## Tuning the density of Mn2BiCl (P-6m2) by pressure

This section searches for the pressure that brings the density of Mn2BiCl (P-6m2) to 7.944 g/cm³, within 0.090 g/cm³. All runs use PBE in the unnamed code. Our runs are limited to the settings 0, 1.5, 3 and 6 GPa.

We start at 0 GPa and obtain 6.171 g/cm³.
The current value is too low, and pressure raises the density. The next setting is therefore 3 GPa. It returns 6.710 g/cm³.
We are moving the right way but have not yet reached the target, so we continue to 6 GPa and obtain 7.928 g/cm³.
The result falls within the tolerance, so no further run is needed.

To keep track of the steps, the table below sets out every run in the order in which it happens.

| pressure (GPa) | density (g/cm³) |
|---|---|
| 0 | 6.171 |
| 3 | 6.710 |
| 6 | 7.928 |